We want to find the pressure that brings the band gap of Al3AsP2 (P3m1) to 1.112 eV, with a tolerance of 0.005 eV, using PBEsol calculations in VASP 6.6.1. The setting cannot be varied freely here, because results can be obtained at 0, 1, 2 and 4 GPa and at no other values.

A first calculation at 0 GPa yields 1.215 eV. The value from the first run, made at an extreme setting, is too high. Because no setting lies further out on that side, the search must turn toward the others, and the next run, with 2 GPa, gives 1.162 eV. A straight line through the last two runs reaches the target at about 3.9 GPa. The nearest available setting is 4 GPa, and it gives 1.112 eV. That settles it: 4 GPa gives 1.112 eV, which meets the target of 1.112 eV after three runs.

The runs discussed so far are gathered here, listed in the order in which they were performed.

\begin{tabular}{lr}
\hline
pressure (GPa) & band gap (eV) \\
\hline
0 & 1.215 \\
2 & 1.162 \\
4 & 1.112 \\
\hline
\end{tabular}